Which share of Zn replaced by Cd brings the volume per atom of LiZnAs (half-Heusler) to 20.21 Å³, within 0.20 Å³, was established by successive PET-OMAD-S calculations with UPET 0.3.1. Calculations are available only at 0, 25, 50, 75 and 100 %, so the search is confined to these settings.

A first run at 75 % produces 19.35 Å³.

To learn how the value responds, a second run at 100 % follows the first, too low, result. It gives 20.19 Å³.

That result falls within the tolerance, which brought the search to an end.